Which of 11 crystals of space group Pmmm has a shear modulus of 54 GPa, within 3 GPa? The shear modulus is calculated with SevenNet-0 in SevenNet, one candidate at a time. The following table lists the mean nearest-neighbour distance for every candidate, taken from earlier calculations.

| candidate | mean nearest-neighbour distance (Å) |
|---|---|
| Hf2SiSnO8 | 1.970 |
| NiPt3S4 | 2.284 |
| FeCoPdIr | 2.614 |
| Si2GeSnO8 | 1.848 |
| Zr2SiSnO8 | 1.974 |
| Co2NiPd | 2.461 |
| TaNbO4 | 2.024 |
| MnCoNi5Au | 2.480 |
| FeCoNiPd | 2.531 |
| NiAuPd4Sn2 | 2.804 |
| Ti2SiSnO8 | 1.919 |

For crystals of space group Pmmm, earlier results link a larger mean nearest-neighbour distance to a lower shear modulus in most cases. The choice of the next candidate follows this trend.

1. The search starts with NiAuPd4Sn2, which gives 29 GPa.
2. Since the value lies below the target, FeCoNiPd is chosen next for its smaller mean nearest-neighbour distance of 2.531 Å. It yields 49 GPa.
3. A linear estimate from the last two results points to a mean nearest-neighbour distance of about 2.463 Å. The closest remaining candidate is Co2NiPd, at 2.461 Å, which gives 65 GPa.
4. A straight line through the two latest results gives about 2.509 Å for the mean nearest-neighbour distance. The nearest candidate left, MnCoNi5Au at 2.480 Å, gives 54 GPa.

This crystal meets the target of 54 GPa within the tolerance and is the one that was looked for.